The question is which of 13 films that contain tellurium reaches an electron affinity of 4.5 eV, to within 0.1 eV. Each candidate is calculated separately with r2SCAN, using GPAW.

The table below lists the band gap for each candidate. These values come from earlier calculations.

```
candidate,crystal structure,film,band gap (eV)
SrCaTe2(001),–,"13 Å, Ca at the surface",2.303
K2Te(111),antifluorite,4.8 Å,2.475
AuTeI(001),P2_1/c,7.1 Å,1.551
MgPbTeSe(11-20),R3m,6.4 Å,0.976
CdTe(10-10),wurtzite,15.8 Å,1.546
Zn3Te2Se(11-20),P3m1,4.3 Å,2.894
ScCuTe2(11-20),P3m1,6.4 Å,0.720
BeCd4Te3Se2(010),Cm,8.7 Å,2.005
Ga2Te5(100),I4/m,7.9 Å,1.521
GaCuTe2(110),I-42d,6.4 Å,0.562
Pb2TeSe(110),P4mm,6.3 Å,1.329
ZnHgTeSe(11-20),R3m,6.5 Å,1.344
CdPbTeSe(11-20),R3m,6.4 Å,1.979
```

For films that contain tellurium, earlier results give a useful rule: when the band gap is larger, the electron affinity is mostly smaller. The choice below follows this rule.

Candidate 1 is BeCd4Te3Se2(010), with a calculated electron affinity of 3.8 eV. The value is short of the target, so a crystal with a smaller band gap comes next. For CdTe(10-10), with 1.546 eV, the result is 4.0 eV. The result is below the target. The next choice is a crystal with a smaller band gap: Pb2TeSe(110), at 1.329 eV. It gives 3.3 eV. Pb2TeSe(110) gives a result further from the target, although the rule of thumb suggested otherwise. Other factors besides the band gap play a role. The search continues. To raise the result, we choose a smaller band gap. The candidate GaCuTe2(110) (0.562 eV) gives 4.6 eV. No further crystals need to be checked, because this result is within the tolerance. This crystal is the one that was looked for.